The question here is which of 9 crystals of three elements has an effective electron mass of 0.26 mₑ, to within 0.01 mₑ. I calculated the effective electron mass of the candidates one after another with LDA, using PySCF. All calculations start from structures that I relaxed previously with r2SCAN+D3(BJ).

Earlier calculations provide the band gap for each of the candidates. These values are collected in the table below.

```
candidate,band gap (eV)
WSeS (P-3m1),0.822
Sn3Se4S2 (P-3m1),0.486
HfSnCl8 (P2),2.167
Sb2Te2Se (R3m),0.345
WSeS (P6_3mc),0.898
WMoSe4 (Pmma),0.832
W4Se5S3 (P3m1),0.677
Sn3Se2S4 (P-1),0.875
Sb4Se3S3 (Pmc2_1),0.826
```

For crystals of three elements, previous results indicate that the effective electron mass is mostly larger when the band gap is larger. This guided my selection. The first candidate was WSeS (P-3m1), for which I obtained an effective electron mass of 0.51 mₑ. That is too high. Moving to a smaller band gap, I calculated W4Se5S3, whose band gap is 0.677 eV, and found 0.36 mₑ. Drawing a straight line through the two most recent points, I expect the target at a band gap of roughly 0.580 eV. I therefore calculated Sn3Se4S2, whose band gap of 0.486 eV is the closest left, and obtained 0.34 mₑ. The result lies above the target, which calls for a smaller band gap. I took Sb2Te2Se, at 0.345 eV, and its calculation gave 0.10 mₑ. After four runs, the search ends without a match. The results so far, together with the rule that guided the search, place the wanted crystal at a band gap between 0.345 eV and 0.486 eV, yet none of the untried candidates falls in that interval. The closest value I obtained was 0.34 mₑ, for Sn3Se4S2.